Selecting from films with (11-20) faces that contain sulfur by ionisation energy

Calculations with HSE06 in VASP are used to find which of 11 films with (11-20) faces that contain sulfur has an ionisation energy of 5.336 eV to within 0.060 eV, treating one candidate at a time. The crystal structures had been relaxed with PBEsol beforehand.

The following table gives, for each candidate, the band gap taken from earlier calculations.

\begin{tabular}{lrrr}
\hline
candidate & crystal structure & film & band gap (eV) \\
\hline
GaCuTeS(11-20) & R3m & 4.0 Å & 2.592 \\
CdHgS2(11-20) & P3m1 & 6.2 Å & 2.645 \\
InTlS2(11-20) & R-3m & 7.7 Å & 1.751 \\
Hg2SeS(11-20) & P3m1 & 8.5 Å & 1.671 \\
Ge4SnTe2S3(11-20) & R3m & 4.0 Å & 1.643 \\
MgS2(11-20) & R-3m & 5.9 Å & 2.148 \\
Mg5SeS4(11-20) & R3m & 6.0 Å & 3.862 \\
CdPb3S4(11-20) & R-3m & 10.2 Å & 1.151 \\
Ca6Zn4S5F10(11-20) & – & 10 Å, Zn at the surface & 3.817 \\
CdZnS2(11-20) & R3m & 9.8 Å & 3.066 \\
Ca6Pb4S5F10(11-20) & – & 10 Å, Pb at the surface & 3.138 \\
\hline
\end{tabular}

The choice of the next candidate is guided by earlier results for films with (11-20) faces that contain sulfur, in which a larger band gap is mostly accompanied by a higher ionisation energy.

1. Beginning with CdHgS2(11-20), the calculation yields an ionisation energy of 6.508 eV.
2. The result lies above the target. Moving to a smaller band gap, the next candidate is Ge4SnTe2S3(11-20) (1.643 eV), which gives 5.300 eV.

This satisfies the tolerance, so the crystal is the one sought. The search required two runs in total.